We wish to determine the biaxial strain in the (111) plane for which C (diamond) has a density of 3.61 g/cm³, allowing a tolerance of 0.01 g/cm³. Each trial is a calculation with PBEsol, carried out in VASP 6.6.1. Only the settings -1, -0.5, 0, +0.5 and +1 % may be used for runs. Intermediate values are not accessible.

The first run, at 0 %, gives 3.55 g/cm³. Because stretching a crystal usually lowers its density, a result that is too low tells us on which side of the current setting to look. The next run uses -0.5 % and yields 3.58 g/cm³. A straight line through the last two runs reaches the target at about -1.00 %. The nearest available setting is -1 %, which gives 3.61 g/cm³. The result is within the tolerance, so the target of 3.61 g/cm³ is met and no further runs are needed.

The runs described above are collected in the following table, in the order in which they were carried out.

| strain (%) | density (g/cm³) |
|---|---|
| 0 | 3.55 |
| -0.5 | 3.58 |
| -1 | 3.61 |